Finding the biaxial strain in the (001) plane that gives GeSnSe3S (Pm) a chosen density

For GeSnSe3S (Pm), which biaxial strain in the (001) plane gives a density of 5.26 g/cm³? Within 0.01 g/cm³ is close enough. Calculations with PET-MAD-S 1.6+D3(BJ) in UPET 0.3.1 will tell. The available settings are 0, +0.8, +1.6 and +2.4 %. No others can be run.

To begin, we take +1.6 %. This yields 5.29 g/cm³.

So far the value is too high. Since stretching a crystal usually lowers its density, the search moves to +2.4 %. The result is 5.26 g/cm³. This is within the tolerance, so the search ends.